### Search among crystals of space group Imm2 that contain tellurium for a specified formation energy

Calculations with r2SCAN in the unnamed plane-wave code were performed for one candidate at a time, in order to identify among 10 crystals of space group Imm2 that contain tellurium one whose formation energy is -0.1962 eV/atom, within 0.0200 eV/atom.

For all candidates, the mean atomic mass is known in advance, as listed below.

| candidate | mean atomic mass (u) |
|---|---|
| Zn2CdHg2Te5 | 128.2 |
| Zn4CdTe4Se | 96.3 |
| Cd5Hg2Te6Se | 129.1 |
| Ag2GeTeS2 | 80.0 |
| Mg2Zn2CdTe5 | 93.0 |
| ScGeBiTe2S2 | 92.3 |
| GeBi2Te2S2 | 115.7 |
| ZnHgSnTe3 | 127.9 |
| GeBi2Te2Se2 | 129.1 |
| Sc2GeTe2S2 | 68.8 |

The selection was guided by earlier results for crystals of space group Imm2 that contain tellurium, in which a higher mean atomic mass is mostly accompanied by a higher formation energy.

The first candidate is ScGeBiTe2S2, whose formation energy was calculated as -0.6528 eV/atom. Too low a result led to the choice of a crystal with a higher mean atomic mass, namely ZnHgSnTe3 (127.9 u), which yielded -0.1927 eV/atom. The search was accordingly concluded, this crystal being the one that was looked for.